Calculations with LDA, performed in CP2K, are used to locate the pressure at which Ni2Ge (P6_3/mmc) has a lattice parameter a of 3.900 Å, within 0.004 Å. Calculations are available only at the following settings: 0, 5, 10, 15 and 20 GPa.

An initial run is made at 0 GPa, and it gives 3.922 Å. It is well established that pressure usually shortens the lattice parameters. As the current result was too high, the setting 5 GPa was the sensible next choice, and it returned 3.898 Å. The value is acceptably close to 3.900 Å, and no further runs are required.